Finding the pressure at which WS2 (P6_3/mmc) reaches a chosen volume per atom

We want to know the pressure for which the volume per atom of WS2 (P6_3/mmc) comes to 17.0 Å³ within 0.1 Å³. Calculations with PET-OMat-S+D3(BJ), carried out in UPET, will tell us. Only 0, 2, 4 and 6 GPa are available as settings for the runs, and any answer must be chosen from among them.

The first calculation, at 4 GPa, yields 16.6 Å³. Our current result is too low, and we know that pressure lowers the volume per atom. This tells us which side of the range to search, and the next run, with 2 GPa, gives 17.0 Å³. At 2 GPa the result of 17.0 Å³ lies within the tolerance, and after two runs the search is complete.